Finding the strain along [100] under uniaxial stress for a set volume per atom in AlGaAsP (Cm)

This entry finds the strain along [100] under uniaxial stress at which the volume per atom of AlGaAsP (Cm) reaches 22.6 Å³, within 0.1 Å³. Calculations with PET-OMat-S in UPET 0.3.1 supply each value. Only the settings -1.5, 0, +1.5 and +3 % are available for this search.

The search begins at 0 %, which yields 22.2 Å³.

The value so far is too low. Since stretching a crystal usually gives it more volume, the search moves to +3 %, which gives 22.6 Å³.

This lies within the tolerance, so the search stops here.